For Ba3PbO (Pm-3m), the aim is a mean nearest-neighbour distance of 2.63 Å, within 0.02 Å, and the quantity to be varied is the share of Ba replaced by Ca. The calculations were carried out at the PBE level in VASP 6.6.1. Calculations are, however, available only at 0, 33.3, 66.7 and 100 %, so the answer must be drawn from these settings alone.

The first run, at 0 %, gives 3.01 Å. 66.7 % is taken next, because the first run, made at the outermost setting, returned a value that was too high and so left only one direction open. The value at 66.7 % is 2.76 Å. The change was in the right sense but too small, and 100 %, beyond the last setting, is tried next. This yields 2.64 Å. The result lies within the tolerance, so no further runs are needed.